We used the unnamed code with r2SCAN to work out which strain along [100] under uniaxial stress gave AlGa2InSb4 (Pmm2) a volume per atom of 30.26 Å³, allowing 0.01 Å³ either way. Only the settings -1.5, -1, -0.5 and 0 % are admissible for the calculations.

At 0 %, the starting point, the calculation gave 30.50 Å³.
At this point the value was too high. We knew that stretching a crystal usually gives it more volume, so we moved to −0.5 %, which gave 30.42 Å³.
Joining the last two results with a straight line pointed to about −1.50 % for the target. The run at −1.5 %, the nearest available setting, gave 30.26 Å³.
So −1.5 % did it, with 30.26 Å³.